The question addressed here is at which shear strain between [110] and [001] the mean nearest-neighbour distance of Ge (diamond) comes to 2.401 Å within 0.001 Å. Calculations with LDA in CP2K provide the answer. Calculations are available only at the settings 0, +1.2, +2.4 and +3.6 %.

At 0 %, the initial run gives 2.421 Å. The value from the first run, made at the end of the available range, is too high. The search accordingly moves to the settings that remain on one side, beginning with +2.4 %, which gives 2.408 Å. A linear estimate from the last two results places the target near +3.7 %. The closest setting available, +3.6 %, yields 2.401 Å. This value lies within the tolerance of the target, so the search stops here.